# Tuning the basal-plane product of resistivity and mean free path of Nb (bcc) by adjusting the biaxial strain in the (001) plane

At what biaxial strain in the (001) plane does the basal-plane product of resistivity and mean free path of Nb (bcc) reach 3.838 ×10⁻¹⁶ Ω m², to within 0.010 ×10⁻¹⁶ Ω m²? Calculations with optB86b-vdW in VASP answer the question. The crystal structures had already been relaxed with PBEsol before these calculations were made. The choice is limited, as the calculations can be carried out only at -1.5, -0.75, +0.75 and +1.5 %.

At +1.5 %, the starting point, the result is 3.934 ×10⁻¹⁶ Ω m². The search began at an extreme setting, and the result came out too high. That leaves settings on one side only. Trying +0.75 % next gives 3.876 ×10⁻¹⁶ Ω m². The change was in the right direction, though too small. Pushing on to −0.75 % gives 3.807 ×10⁻¹⁶ Ω m². Neither −0.75 % nor +0.75 % will do, although the target of 3.838 ×10⁻¹⁶ Ω m² sits between their results. These are neighbouring settings, so nothing in between is available. The best that can be offered is −0.75 %, at 3.807 ×10⁻¹⁶ Ω m², while a linear estimate places the ideal setting near −0.08 %.